The aim is a minimum optical phonon frequency of 188.43 cm⁻¹ for Mg2SiSnO6 (R3), within 0.50 cm⁻¹, and the strain along [0001] under uniaxial stress needed for it is determined by calculation (PBE, VASP 6.6.1). Calculations can be carried out only at the following settings: 0, +1.2, +2.4 and +3.6 %.

A first run was made at +2.4 %, giving 183.40 cm⁻¹.

A second run at +3.6 % was needed, because the value was too low and one run alone gives no direction. It yielded 179.08 cm⁻¹.

The linear estimate based on the last two runs is about +1.0 %. Since +1.2 % is the nearest available setting, it was chosen, giving 186.48 cm⁻¹.

The next run was made further along, at 0 %, because the last step had not gone far enough. It gave 188.71 cm⁻¹.

The value is accepted, since it falls within the tolerance of the target. The search ends after four runs.

The setting that would give exactly 188.43 cm⁻¹ is estimated at about +0.15 % by interpolation between the runs.